## Target mean nearest-neighbour distance in crystals of four elements

Which of 14 crystals of four elements has a mean nearest-neighbour distance of 2.4814 Å, within 0.0500 Å? We calculate the mean nearest-neighbour distance for one candidate at a time with PET-MAD-S 1.6 in UPET.

The table lists the mean atomic mass of each candidate. These values are already known.

| candidate | structure | mean atomic mass (u) |
|---|---|---|
| CuAgIrRu | P3m1 | 116.18 |
| Na2YAuI6 | Fm-3m | 109.33 |
| GaB4Sb2N3 | R3m | 39.85 |
| CoNiRuGe6 | P3m1 | 72.72 |
| In4SbAsP2 | R3m | 89.74 |
| Zr2Nb2CN3 | R-3m | 52.79 |
| Sn3PbSeS3 | P4/mmm | 92.31 |
| ScZrInC | P-6m2 | 65.75 |
| Lu2Sc2As3P | I4/mmm | 86.95 |
| InBPN | R3m | 42.65 |
| GaAgSeS | P-4 | 72.16 |
| Ga3InSb2P2 | Fmm2 | 78.68 |
| ScInGeTe4 | I-4m2 | 106.12 |
| YSc2GaN4 | C2/m | 38.07 |

For crystals of four elements, earlier results link the two properties. Those with a higher mean atomic mass mostly have a larger mean nearest-neighbour distance. The next candidate is chosen on this basis.

1. The search begins with ScInGeTe4, which gives 2.9455 Å.
2. This is too high. So a crystal with a lower mean atomic mass is next: Ga3InSb2P2, with 78.68 u. It gives 2.4894 Å.

This crystal meets the target of 2.4814 Å. The search ends here.